Which of the 14 crystals of space group P3m1 reaches a longitudinal speed of sound of 5.9 km/s, within 0.3 km/s? To answer this, PET-OMat-S calculations in UPET 0.3.1 are run for one candidate at a time.

Each candidate's mean atomic mass, known beforehand, appears in the table below.

```json
[
  {"candidate": "Hg4TeSeS2", "mean atomic mass (u)": 134.13},
  {"candidate": "Sc4AlGa3N8", "mean atomic mass (u)": 33.00},
  {"candidate": "Zn2HgTe3", "mean atomic mass (u)": 119.02},
  {"candidate": "Ga3InSb4", "mean atomic mass (u)": 101.38},
  {"candidate": "CoCuAg", "mean atomic mass (u)": 76.78},
  {"candidate": "ZrHfMoN3", "mean atomic mass (u)": 67.95},
  {"candidate": "Zn3HgSeS3", "mean atomic mass (u)": 71.49},
  {"candidate": "Nb2Cr2SiC3", "mean atomic mass (u)": 44.24},
  {"candidate": "Co2NiSiGe", "mean atomic mass (u)": 55.45},
  {"candidate": "Al2BiAs", "mean atomic mass (u)": 84.47},
  {"candidate": "ZrGeSnC", "mean atomic mass (u)": 73.64},
  {"candidate": "Ti4WCN4", "mean atomic mass (u)": 44.33},
  {"candidate": "SiC2", "mean atomic mass (u)": 17.37},
  {"candidate": "Si4GeC5", "mean atomic mass (u)": 24.50}
]
```

Among crystals of space group P3m1, a higher mean atomic mass has mostly gone with a lower longitudinal speed of sound in earlier results. The choice of candidates follows this trend.

Starting with SiC2, the calculation gives 12.6 km/s. Since the result is above the target, the next candidate has a higher mean atomic mass. The choice is Ga3InSb4 (101.38 u), which gives 3.7 km/s. A straight line through the last two results puts the target at a mean atomic mass of about 80.61 u. Of those left, CoCuAg comes nearest (76.78 u), and it gives 4.5 km/s. According to a straight line through the last two points, a mean atomic mass of about 33.73 u should meet the target. The closest remaining choice, Sc4AlGa3N8 at 33.00 u, gives 7.5 km/s. Drawing a straight line through the two latest results gives a mean atomic mass of about 56.35 u. Among the remaining crystals, Co2NiSiGe (55.45 u) is nearest, with a result of 6.1 km/s. That value lies close enough to 5.9 km/s, and this crystal ends the search after five runs.